## Selection of a crystal by longitudinal speed of sound from crystals of four elements

Target: a longitudinal speed of sound of 4.430 km/s, within 0.100 km/s, among 12 crystals of four elements. Each candidate is calculated in turn with MACE-MPA-0 in MACE 0.3.16.

The table lists the known mean atomic mass of every candidate.

| candidate | structure | mean atomic mass (u) |
|---|---|---|
| YAl2InO6 | R3 | 35.37 |
| ScIn2Cu3O6 | C2/m | 46.77 |
| Li2TaSbO6 | R3 | 41.26 |
| MnFeNiPt | P4mm | 91.14 |
| MgTiAl2O6 | P4/mmm | 22.21 |
| Mg2HfSiO6 | Cc | 35.12 |
| Mg4HfSnO8 | C2/m | 37.32 |
| LaGeNO2 | Pmma | 51.51 |
| HfWGeC | R3m | 111.74 |
| BaPbSO2 | P4/mmm | 81.72 |
| AlGaSbAs | P3m1 | 73.35 |
| MnCo2WP2 | Pmn2_1 | 69.77 |

For crystals of four elements, earlier results show that a higher mean atomic mass mostly goes with a lower longitudinal speed of sound, and the choice of candidates follows this. First, MnFeNiPt is calculated: 5.018 km/s. Since the value exceeds the target, HfWGeC follows, with a higher mean atomic mass (111.74 u) and a result of 4.393 km/s. With the target of 4.430 km/s met within tolerance, this crystal ends the search. In total, two runs were made.